At which strain along [0001] under uniaxial stress does the volume per atom of W2MoO9 (P-3m1) reach 14.372 Å³, within 0.005 Å³? Calculations with CHGNet 0.3.0 in the chgnet package answer this. Runs could be performed at -1.6, -0.8, 0, +0.8 and +1.6 % and at no other settings.

At +1.6 %, the first run yields 14.410 Å³. Here the value was too high, and stretching a crystal usually gives it more volume. The next setting chosen on that basis was +0.8 %, giving 14.387 Å³.

Drawing a straight line through the last two results puts the target near +0.28 %, so the next run is at 0 %, the closest setting available. It gives 14.360 Å³. For the neighbouring settings 0 % and +0.8 %, the results fall on either side of 14.372 Å³ and both lie outside the tolerance. 0 % is the closer, with 14.360 Å³. A straight line between the two results meets the target at about +0.36 %.